This search targets a density of 6.848 g/cm³ (within 0.007 g/cm³) for TiNbN2 (P4/mmm) by varying the strain along [001] under uniaxial stress. All runs use MACE-MPA-0 in MACE 0.3.16. I could only run calculations at -1.6, -0.8, 0, +0.8 and +1.6 %, so the answer is restricted to these settings.

I start at 0 % and obtain 6.815 g/cm³.

At this point my result was too low. It is known that stretching a crystal usually lowers its density, so the next setting I chose was -0.8 %, and it yielded 6.850 g/cm³. The result agrees with 6.848 g/cm³ within the tolerance, which concluded the search. In total I made two runs.